Which pressure gives Sc2Al2InN5 (Immm) a lattice parameter a of 3.070 Å, within 0.001 Å? Runs with PBEsol in VASP 6.6.1 settle the question. Calculations are available only at the following settings: 0, 1.5, 3, 4.5 and 6 GPa.

The run at 6 GPa comes first and gives 3.063 Å.

The result is too low, and because pressure usually shortens the lattice parameters, the next setting is 4.5 GPa. It yields 3.069 Å. The result meets the target of 3.070 Å within the tolerance, so no further run is needed. The search took two runs.